Among 15 films with (10-10) faces, one is sought whose surface energy equals 1.75 J/m² to within 0.10 J/m². Candidates are calculated one by one with PBE in Quantum ESPRESSO 7.5. Values of the mean nearest-neighbour distance from earlier calculations are given below for all candidates.

| candidate | crystal structure | film | mean nearest-neighbour distance (Å) |
|---|---|---|---|
| GaP(10-10) | wurtzite | 13.4 Å | 2.351 |
| TaW2N3(10-10) | P-62c | 13.0 Å | 2.164 |
| Hf2S(10-10) | P6_3/mmc | 8.8 Å | 2.579 |
| CsTlI2(10-10) | P-3m1 | 9.0 Å | 3.498 |
| TiFeS2(10-10) | P-3m1 | 8.7 Å | 2.346 |
| Sc2AlN3(10-10) | P-3m1 | 8.1 Å | 2.008 |
| TaN(10-10) | P-62m | 6.0 Å | 1.983 |
| TaNb2N3(10-10) | P-62m | 13.4 Å | 2.147 |
| CuCl(10-10) | wurtzite | 13.3 Å | 2.285 |
| ZrTiN2(10-10) | R-3m | 5.4 Å | 1.997 |
| Ru(10-10) | hcp | 11.8 Å | 2.636 |
| HfTi2N3(10-10) | P-3m1 | 10.7 Å | 2.060 |
| AlCo(10-10) | R-3m | 5.5 Å | 2.399 |
| MoN(10-10) | P6_3/mmc | 7.4 Å | 2.120 |
| In2Bi(10-10) | P6_3/mmc | 9.5 Å | 3.133 |

Previous results for films with (10-10) faces relate the two properties. Those with a larger mean nearest-neighbour distance mostly have a lower surface energy, and this directs the choice. The first candidate is TaNb2N3(10-10). Its surface energy comes out as 2.57 J/m². A value above the target calls for a larger mean nearest-neighbour distance. The choice is AlCo(10-10), whose mean nearest-neighbour distance is 2.399 Å, and its result is 1.70 J/m². This crystal fulfils the condition. The search ends after two runs.